The task is to find the biaxial strain in the (001) plane at which ScAlGaN3 (Imm2) has a minimum direct gap of 2.20 eV, within 0.02 eV. Calculations with LDA, run in GPAW 26.7.0, provide the answer. The available runs cover -1, 0, +1 and +2 % and nothing in between.

We start at 0 % and obtain 2.06 eV. This falls short of the target, but with only one result the direction is unclear. A second run at +2 % gives 2.27 eV. Drawing a straight line through the last two points puts the target near +1.3 %. The closest setting we can use is +1 %, and it yields 2.20 eV. This lies close enough to the target to end the search.